**Tuning the minimum direct gap of CdZnS2 (P3m1) by varying the strain along [0001] under uniaxial stress**

Goal: the strain along [0001] under uniaxial stress at which CdZnS2 (P3m1) has a minimum direct gap of 1.377 eV, within 0.009 eV. Calculations with PBE in CP2K 2026.2. Structures were relaxed beforehand with PBEsol. Runs are possible only at -1, 0, +1 and +2 %.

Beginning at 0 %: 1.356 eV. Too low. A second run at +1 % shows which way to go. It gives 1.306 eV. Away from the target. Switching to the other side, -1 % gives 1.400 eV. -1 % and 0 % are neighbouring settings, and the target of 1.377 eV falls between their results, yet neither result is within tolerance. The search ends without a match. The closest result is 1.356 eV, for 0 %. Linear interpolation puts the target at about -0.5 %.